The target is a surface energy of 1.112 J/m², within 0.100 J/m². The candidates are 13 films that contain tungsten. One candidate at a time is calculated with PBEsol in Quantum ESPRESSO.

Earlier calculations provide the mean nearest-neighbour distance for all candidates. The table gives them.

| candidate | crystal structure | film | mean nearest-neighbour distance (Å) |
|---|---|---|---|
| FeCo2WP2(100) | Pmn2_1 | 3.6 Å | 2.2761 |
| RuWO4(100) | Cmmm | 6.8 Å | 1.8927 |
| W2MoN3(11-20) | P-6m2 | 7.1 Å | 2.0998 |
| RuWO5(010) | Amm2 | 5.9 Å | 1.8694 |
| W2Mo(10-10) | CdI2 type | 3.9 Å | 2.4677 |
| Nb2WMo2(110) | C2/m | 8.5 Å | 2.6124 |
| TaWMo(100) | Fmm2 | 7.9 Å | 2.6050 |
| Nb2W3(110) | C2/m | 12.8 Å | 2.6687 |
| WMoN2(100) | Imm2 | 5.7 Å | 2.0787 |
| W2MoSi6(001) | C222 | 6.6 Å | 2.5196 |
| HfWN2(11-20) | P-6m2 | 4.4 Å | 2.0869 |
| TiCu2AgW(110) | I4mm | 3.8 Å | 2.5290 |
| W3Mo2(010) | Fmmm | 4.4 Å | 2.5645 |

Earlier results for films that contain tungsten show a trend. Those with a larger mean nearest-neighbour distance mostly have a higher surface energy. This guides the choice of candidate.

For W2MoSi6(001), the first candidate, the surface energy is 2.345 J/m².

This is above the target. The next candidate should have a smaller mean nearest-neighbour distance. The choice is W2MoN3(11-20) (2.0998 Å), which gives 2.220 J/m².

The target is lower. Hence RuWO5(010) is tried, whose mean nearest-neighbour distance is smaller at 1.8694 Å. Its value is 1.073 J/m².

This crystal is the one that was looked for.